## Looking through point defects in crystals that contain sulfur for a wanted change in volume per atom

The task is to pick out, from 9 point defects in crystals that contain sulfur, a crystal whose change in volume per atom is -5.8 % within 0.4 %. Candidates are run one after another with MS2 in GPAW 26.7.0. The candidates and their distances to the site's neighbours, known from earlier runs:

```
candidate	crystal structure	defect	mean distance to neighbours (Å)
Zn4CdSe2S3	R3m	Br-doped, cell of 30 atoms	2.6842
Cd4Te2SeS	Pmm2	25% Ag	2.6551
In2SeS2	C2	25% Br	3.0630
Zn3Cd3SeS5	P3m1	Bi-doped, cell of 36 atoms	2.7708
SnS2	Fd-3m	25% Cu	2.4039
TaCu3S4	P-43m	Cd-doped, cell of 32 atoms	2.5809
SnPb3S4	P4/mmm	25% Bi	3.0536
LiNbS2	P6_3/mmc	25% Br	2.8020
Cd4SeS3	P3m1	25% In	2.5984
```

Guide for the search: among point defects in crystals that contain sulfur, the distance to the site's neighbours and the change in volume per atom have mostly risen together in earlier results, a larger distance to the site's neighbours going with a larger change in volume per atom. First candidate: In2SeS2 with 25% Br, change in volume per atom 9.2 %. Since the last result is too high, tried SnS2 with 25% Cu (a smaller distance to the site's neighbours, 2.4039 Å) and got -5.7 %. This crystal meets the target of -5.8 %. Search ended after two runs.